Among 14 crystals that contain indium, we looked for one with a bulk modulus of 133 GPa, within 5 GPa. The bulk modulus was calculated with PBEsol in the unnamed code, candidate by candidate. Earlier calculations gave the volume per atom of each candidate. The table lists them.

| candidate | volume per atom (Å³) |
|---|---|
| In2Ni3Sn (P6/mmm) | 16.73 |
| In2Ru (Fddd) | 17.97 |
| AlGaInAs3 (C222_1) | 24.45 |
| AlInCdO4 (R3m) | 12.22 |
| GaIn2B5N8 (Pm) | 9.24 |
| InPd6Sn (Fm-3m) | 15.66 |
| GaIn3Sb2P2 (R3m) | 28.31 |
| In2Ru (P4/mmm) | 20.72 |
| Ga2In4As3P3 (P3m1) | 24.95 |
| InAlSb2 (P3m1) | 31.80 |
| InAuPd2 (P-3m1) | 16.70 |
| ZnGaIn3CdO8 (R3m) | 12.69 |
| InAu2 (I4/mcm) | 20.37 |
| GaIn3As2N2 (P-4m2) | 19.87 |

Earlier results for crystals that contain indium showed a pattern. Those with a larger volume per atom mostly had a lower bulk modulus. This guided the choice.

We started with In2Ru (P4/mmm). It gave 118 GPa. This was too low. We picked In2Ru (Fddd), with a smaller volume per atom of 17.97 Å³. The result was 133 GPa. That result lay within the tolerance. This was the crystal looked for, found after two runs.